# Adjustment of the minimum direct gap of Al2SiO5 (P-1) by variation of the pressure

Sought is the pressure at which Al2SiO5 (P-1) has a minimum direct gap of 7.910 eV (within 0.010 eV). Calculations with HSEsol in VASP are used for this. All structures had been relaxed beforehand, with r2SCAN. Runs can be performed at the following settings only: 0, 1.5, 3 and 4.5 GPa.

The first run is made at 0 GPa, and 7.746 eV is obtained. Too low a value was returned by the first run, made at an extreme setting. This left settings on a single side, of which 1.5 GPa was taken next. It gave 7.832 eV.

The linear estimate from the last two runs is about 2.9 GPa. At 3 GPa, the closest setting available, 7.915 eV is obtained. With this, the target of 7.910 eV is met within the tolerance, and the search is ended.

For reference, all runs are collected below in the order in which they were made.

\begin{tabular}{lr}
\hline
pressure (GPa) & minimum direct gap (eV) \\
\hline
0 & 7.746 \\
1.5 & 7.832 \\
3 & 7.915 \\
\hline
\end{tabular}